For SiGe5N8 (Pm), a band gap of 2.484 eV is targeted, with a tolerance of 0.006 eV. The strain along [001] under uniaxial stress is varied, and each setting is calculated with PBE+D3 in VASP 6.6.1. Each crystal structure had first been relaxed using PBEsol. The available runs cover the settings -0.75, 0, +0.75 and +1.5 %. No other setting can be run.

The search begins at -0.75 %, which gives 2.564 eV. The first run was made at an extreme setting. Its result was too high. This left only the settings on one side as candidates. The next choice was 0 %, which gave 2.529 eV.

A linear estimate from the last two results points to about +0.96 %. The run at +0.75 %, the closest available setting, gives 2.488 eV. The target was 2.484 eV, and this result lies within the tolerance. The search therefore ends.